Goal: find, among 15 films with (11-20) faces, a crystal whose surface energy is 0.762 J/m² give or take 0.050 J/m². Method: SevenNet-l3i5+D3(BJ), code: SevenNet, one crystal per run.

From earlier calculations we already know the mean nearest-neighbour distance of every candidate. Here they are:

```
candidate       crystal structure    film  mean nearest-neighbour distance (Å)
MgSiO3(11-20)                 R3c   9.7 Å                                 1.74
Zn3CdO4(11-20)               P3m1   8.4 Å                                 1.97
ZnCdTe2(11-20)                R3m   8.9 Å                                 2.66
ZnSiN2(11-20)                 R3m   7.6 Å                                 1.77
CdS(11-20)               wurtzite   8.4 Å                                 2.49
ZrZnO3(11-20)                 R3c  10.6 Å                                 1.99
GaInS3(11-20)                 R3c  12.7 Å                                 2.31
MgCdSeS(11-20)                R3m   6.3 Å                                 2.45
GaAlP2(11-20)                 R3m   5.8 Å                                 2.34
In2AsP(11-20)                 R3m   6.4 Å                                 2.58
KBiS2(11-20)                 R-3m  12.3 Å                                 2.76
AlCuNCl(11-20)               P3m1   4.9 Å                                 1.93
BaAgBi(11-20)            P6_3/mmc   9.8 Å                                 3.04
AlGa2N3(11-20)               P3m1   7.9 Å                                 1.88
InN(11-20)               wurtzite   9.0 Å                                 2.13
```

To pick candidates we lean on earlier results for films with (11-20) faces: those with a larger mean nearest-neighbour distance mostly have a lower surface energy.

We begin with MgSiO3(11-20) and obtain 1.626 J/m².

That is too high, so next we take a crystal with a larger mean nearest-neighbour distance: GaAlP2(11-20), whose mean nearest-neighbour distance is 2.34 Å. It gives 1.145 J/m².

The linear estimate says a mean nearest-neighbour distance of about 2.82 Å. We pick KBiS2(11-20), whose mean nearest-neighbour distance of 2.76 Å is the closest available, and obtain 0.503 J/m².

Drawing a straight line through the last two points, we expect the target near a mean nearest-neighbour distance of 2.59 Å. So we take In2AsP(11-20) (2.58 Å) and get 0.723 J/m².

The result lies within the tolerance, so this crystal is the one we wanted.